Goal: a density of 6.484 g/cm³ (within 0.060 g/cm³) for Ba2ZrTiO6 (Fm-3m), reached by changing the pressure. Calculations were done with PBE in Quantum ESPRESSO. Only the settings 0, 5, 10 and 20 GPa were available for the runs.

The first run, at 10 GPa, gave 6.379 g/cm³. Because pressure raises the density and the last result was too low, the next setting followed directly: 20 GPa. Its run gave 6.675 g/cm³. Neither 10 GPa nor 20 GPa gave a result within the tolerance, although 6.484 g/cm³ lay between their results and no setting exists between them. The nearer one was 10 GPa, at 6.379 g/cm³. Interpolating linearly gave roughly 13.5 GPa for the target.